The question is which of 10 crystals that contain gallium has a minimum optical phonon frequency of 96.95 cm⁻¹, within 1.00 cm⁻¹. We calculate the minimum optical phonon frequency one candidate at a time with PET-OMat-S in UPET. Earlier calculations give the following bulk modulus for each candidate.

| candidate | structure | bulk modulus (GPa) |
|---|---|---|
| GaSnTe2 | P4/mmm | 43.59 |
| Al3GaIn2P6 | Cm | 72.25 |
| Al3Ga | Cmmm | 64.63 |
| Ga2InSbN2 | I-4m2 | 81.74 |
| GaAlSb2 | Pmn2_1 | 45.51 |
| Ga2Pt3Sb2 | C2/m | 108.15 |
| Cr3Ga2W3 | Pmm2 | 202.92 |
| Ga8As3P5 | Pm | 67.64 |
| CaZn3Ga | I4mm | 55.61 |
| Ga2In2SbAs2P | Pmm2 | 51.44 |

Among crystals that contain gallium, those with a higher bulk modulus mostly have a higher minimum optical phonon frequency as well, judging by earlier results. That shapes which candidate we try.

Our first run is on Ga2InSbN2, which gives 60.88 cm⁻¹. Since the value is too low, we try Cr3Ga2W3, which has a higher bulk modulus of 202.92 GPa. Result: 97.25 cm⁻¹. The search ends here after two runs: Cr3Ga2W3 gives 97.25 cm⁻¹, within tolerance of the target of 96.95 cm⁻¹.